Which of 10 crystals of space group R3 has a band gap of 2.252 eV, within 0.200 eV? Candidates are calculated one after another with SCAN, run in VASP. The crystal structures had been relaxed with a different method, PBE, before these calculations. The candidates, with their known mean atomic mass:

<table>
<tr><th>candidate</th><th>mean atomic mass (u)</th></tr>
<tr><td>LuAl2GaO6</td><td>39</td></tr>
<tr><td>Co3PdSi4</td><td>49</td></tr>
<tr><td>NaLiTa2O6</td><td>49</td></tr>
<tr><td>Co3PtSi4</td><td>61</td></tr>
<tr><td>Li2HfMoO6</td><td>38</td></tr>
<tr><td>BaAl2SnO6</td><td>41</td></tr>
<tr><td>LaRuBi2O6</td><td>75</td></tr>
<tr><td>Co3NiSi4</td><td>43</td></tr>
<tr><td>AlFe2BiO6</td><td>44</td></tr>
<tr><td>LuYAl2O6</td><td>41</td></tr>
</table>

Previous results for crystals of space group R3 indicate that a higher mean atomic mass mostly comes with a smaller band gap. Candidates were chosen with this in mind.

A first calculation, for Co3PdSi4, gives 0.000 eV.

The value lies below the target. A lower mean atomic mass is therefore sought, and Li2HfMoO6, at 38 u, gives 2.783 eV.

The result is too high, so a crystal with a higher mean atomic mass is taken next: BaAl2SnO6, with 41 u. It gives 2.245 eV.

This crystal is the one sought, and the search ends.